# Finding the pressure at which CaZn2O3 (P3m1) reaches a wanted volume per atom

For CaZn2O3 (P3m1), we ask which pressure gives a volume per atom of 12.5 Å³, with a tolerance of 0.1 Å³, and answer it with LDA runs in CP2K. Runs can be performed at 0, 3, 6 and 12 GPa, but not at any intermediate setting.

The first calculation, at 3 GPa, yields 12.8 Å³. Given that pressure lowers the volume per atom, we step from a result that is too high to 6 GPa. There we find 12.5 Å³. This is within the tolerance, so the search ends here after two runs.